For a set of 17 crystals of space group I4/mmm that contain tungsten, the task is to find one with a transverse speed of sound of 1.28 km/s, within 0.08 km/s. Candidates are calculated one by one with PET-OMAD-S in UPET. The mean nearest-neighbour distance of each candidate is known from earlier calculations and is listed in the table below.

```json
[
  {"candidate": "Nb2W3", "mean nearest-neighbour distance (Å)": 2.755},
  {"candidate": "Ta8W", "mean nearest-neighbour distance (Å)": 2.794},
  {"candidate": "W3As4", "mean nearest-neighbour distance (Å)": 2.619},
  {"candidate": "W2S5O", "mean nearest-neighbour distance (Å)": 2.167},
  {"candidate": "Ta3W2C5", "mean nearest-neighbour distance (Å)": 2.183},
  {"candidate": "W2Ge3", "mean nearest-neighbour distance (Å)": 2.656},
  {"candidate": "W2Mo", "mean nearest-neighbour distance (Å)": 2.725},
  {"candidate": "WSi2", "mean nearest-neighbour distance (Å)": 2.593},
  {"candidate": "W4Mo3", "mean nearest-neighbour distance (Å)": 2.722},
  {"candidate": "NbW4", "mean nearest-neighbour distance (Å)": 2.733},
  {"candidate": "W3Si4", "mean nearest-neighbour distance (Å)": 2.574},
  {"candidate": "TiW2", "mean nearest-neighbour distance (Å)": 2.699},
  {"candidate": "WGe2", "mean nearest-neighbour distance (Å)": 2.675},
  {"candidate": "WMo2", "mean nearest-neighbour distance (Å)": 2.717},
  {"candidate": "Ti2WN3", "mean nearest-neighbour distance (Å)": 2.102},
  {"candidate": "W2Ge", "mean nearest-neighbour distance (Å)": 2.705},
  {"candidate": "VW4Si10", "mean nearest-neighbour distance (Å)": 2.565}
]
```

The choice was guided by earlier results for crystals of space group I4/mmm that contain tungsten, among which those with a larger mean nearest-neighbour distance mostly have a lower transverse speed of sound. Starting with NbW4, the calculated transverse speed of sound is 2.45 km/s. The value lies above the target. The next candidate, Ta8W, has a larger mean nearest-neighbour distance of 2.794 Å and gives 1.32 km/s. This crystal meets the target within the tolerance, which ended the search after two runs.